## Which of the crystals that contain silicon has the desired longitudinal speed of sound?

One at a time, 15 crystals that contain silicon are examined with MACE-MPA-0 in MACE to find a crystal whose longitudinal speed of sound comes to 7.5 km/s, within 0.2 km/s. The table below lists the candidates together with their volume per atom, as obtained in earlier calculations.

```
candidate             volume per atom (Å³)
Ca6SiBiN2 (Fm-3m)                    23.73
Ni7Si2Ge2 (P3m1)                     12.14
VSi4C5 (R3m)                         10.79
Si9Ge (I-4)                          20.70
Mg4ZrSiO8 (C2/m)                     11.14
ZrW3Si4Ge (Cm)                       14.98
VW3Si4Ge4 (Imm2)                     14.21
ZnSiBi2 (P4/mmm)                     24.29
MoSiC2 (P6_3mc)                      11.64
Hf2SiGeO8 (I-4)                      10.25
Ni2PdPtRu2Si3 (Amm2)                 12.91
SiSnS4 (Fmm2)                        29.84
IrRuSi2 (Pmn2_1)                     14.00
Ni3IrSi2Ge2 (Pm)                     13.54
Pd4SiGe3 (Pm)                        15.99
```

In crystals that contain silicon, as earlier calculations show, a larger volume per atom mostly coincides with a lower longitudinal speed of sound. The search takes this tendency as its guide.

1. The search starts with Pd4SiGe3, which gives 4.5 km/s.
2. The result falls short of the target, and the search turns to a smaller volume per atom. The choice is VSi4C5, at 10.79 Å³, which yields 9.9 km/s.
3. The target should lie near a volume per atom of 13.10 Å³, by a straight line through the last two results. Ni2PdPtRu2Si3 has 12.91 Å³, the nearest value left. The calculation gives 5.5 km/s.
4. Linear estimation gives a volume per atom of about 11.95 Å³ for the target. Among the candidates left, Ni7Si2Ge2 lies nearest at 12.14 Å³, and its result is 5.5 km/s.
5. With the value below the target, Mg4ZrSiO8 is chosen for its smaller volume per atom of 11.14 Å³. Its result is 8.1 km/s.
6. Too high, then. Moving to a larger volume per atom leads to MoSiC2 (11.64 Å³), for which the calculation returns 7.4 km/s.

This crystal fulfils the requirement, and no further candidates need to be examined.